Finding the biaxial strain in the (100) plane at which Si3Ge5 (Pmm2) reaches a target in-plane stress

Question: what biaxial strain in the (100) plane gives Si3Ge5 (Pmm2) an in-plane stress of 1.19 GPa, within 0.30 GPa? The runs below use Tersoff as implemented in LAMMPS 22 Jul 2025. Available settings: -1.5, -0.75, +0.75 and +1.5 %. Calculations at other settings are not possible.

Run one, at +1.5 %: 2.67 GPa.

Result so far: too high. It is known that more stretching needs more tensile stress, which points to +0.75 %. That run gives 1.38 GPa.

This result lies within the tolerance of the target, and I stop after two runs.